# NbSiAs (P4/nmm): the biaxial strain in the (001) plane that gives a chosen density

Search over biaxial strain in the (001) plane for NbSiAs (P4/nmm). Target density: 7.09 g/cm³ within 0.02 g/cm³. Each run is a PBEsol calculation in the unnamed code. The available settings are -3.6, -2.4, -1.2 and 0 %. No others can be run.

The first run is at 0 %. It gives 6.84 g/cm³. The value so far is too low. It is known that stretching a crystal usually lowers its density. So the next setting is -1.2 %. It gives 6.97 g/cm³. Drawing a straight line through the two latest runs points to about -2.3 %. So the next run is at -2.4 %, which gives 7.09 g/cm³. This is within the tolerance. The search ends here.